**Selection of a crystal from films that contain gallium for a set ionisation energy**

The question addressed was which of 9 films that contain gallium would have an ionisation energy of 6.817 eV with a tolerance of 0.050 eV. Calculations with PBE in VASP were performed on one candidate at a time.

Previously calculated values of the band gap for the candidates were as follows.

| candidate | crystal structure | film | band gap (eV) |
|---|---|---|---|
| Ga3AlN4(11-20) | P3m1 | 8.0 Å | 1.776 |
| GaIn2As3(100) | Imm2 | 4.3 Å | 1.483 |
| Ga2InSb2As(11-20) | P3m1 | 8.8 Å | 0.739 |
| Ga2InAs3(100) | I-4m2 | 6.2 Å | 0.323 |
| Ga2O3(0001) | R-3c | 9.1 Å | 2.597 |
| AlGa5As6(010) | Cm | 6.1 Å | 0.370 |
| Al4GaAsP4(010) | Cm | 3.9 Å | 2.115 |
| Al2Ga2AsP3(11-20) | R3m | 9.8 Å | 0.980 |
| SrGa2H2(11-20) | P-3m1 | 4.4 Å | 0.305 |

For films that contain gallium, previous results indicated that the band gap and the ionisation energy mostly rose together, those with a larger band gap having a higher ionisation energy. This informed the selection. Starting with GaIn2As3(100), the calculation gave 5.131 eV. As the value fell short of the target, the next candidate was Al4GaAsP4(010), whose band gap was larger at 2.115 eV. The result was 5.847 eV. Being too low, the result led to the choice of Ga2O3(0001), a crystal with a larger band gap of 2.597 eV, which yielded 6.829 eV. The value agreed with the target of 6.817 eV, so this crystal was taken as the one sought.